### Searching crystals of space group Cmmm for a chosen formation energy

This example searches 10 crystals of space group Cmmm for a formation energy of −2.516 eV/atom, within 0.100 eV/atom. Using VASP with PBEsol, we calculate the candidates one by one.

The table below lists the mean nearest-neighbour distance of each candidate, taken from earlier calculations.

```
candidate   mean nearest-neighbour distance (Å)
LaGdRu4Si4                               2.5329
MnMo                                     2.5484
Ba3ZrSn2O9                               2.2328
ZnCd3S4                                  2.5394
Co2Ni5Pt                                 2.4555
Li3TaNb2O9                               2.0132
Fe2Sn                                    2.4626
HfTiTe4                                  2.7333
Na3TaNb2O9                               2.1293
V5Ru                                     2.5433
```

Among crystals of space group Cmmm, earlier results show a general pattern: where the mean nearest-neighbour distance is larger, the formation energy is mostly higher as well. This helps guide the search.

Our first choice is Co2Ni5Pt, and its formation energy turns out to be −0.012 eV/atom. This is too high, so a crystal with a smaller mean nearest-neighbour distance comes next: Li3TaNb2O9, with 2.0132 Å. It gives −2.572 eV/atom. With this result the search ends: this crystal is the one that was looked for.